Among 13 crystals that contain lithium, one with an elastic constant C12 within 4.0 GPa of 35.6 GPa is sought. Calculations are performed with PBEsol in CP2K for a single candidate at a time. For each candidate, the formation energy is available from earlier calculations. The values are as follows.

```
candidate   structure  formation energy (eV/atom)
Li3Cl2F        I4/mmm                      -2.173
LiZnPSe4          I-4                      -0.449
LiAlCd2Se4      I-42m                      -0.807
LiZnPTe4          I-4                      -0.247
LiMgAuPd        F-43m                      -0.504
LiSbSe2      I4_1/amd                      -0.627
CsLiI2          P-3m1                      -1.480
LiCo2Sn       Heusler                       0.172
Li2TiAl       Heusler                       0.110
LiAg        CsCl type                      -0.191
KLi2Sb        Heusler                      -0.495
LiCrRu2       Heusler                       0.142
LiCdPtSn        F-43m                      -0.423
```

For crystals that contain lithium, earlier results indicate that the elastic constant C12 is mostly higher where the formation energy is higher. This trend is used to choose the next candidate. The search begins with Li3Cl2F, which gives 12.2 GPa. This is too low, so a crystal with a higher formation energy is taken next. The choice is CsLiI2, with a formation energy of -1.480 eV/atom, and it gives 8.5 GPa. With CsLiI2, the result moves in the opposite direction to that suggested by the rule of thumb. The formation energy is clearly not all that counts, and the search continues with the remaining candidates. Since the result is too low, the search moves to a higher formation energy. The candidate LiAlCd2Se4, whose formation energy is -0.807 eV/atom, gives 34.6 GPa. This result matches the target within the tolerance, so the crystal is the one being looked for. The search required three runs.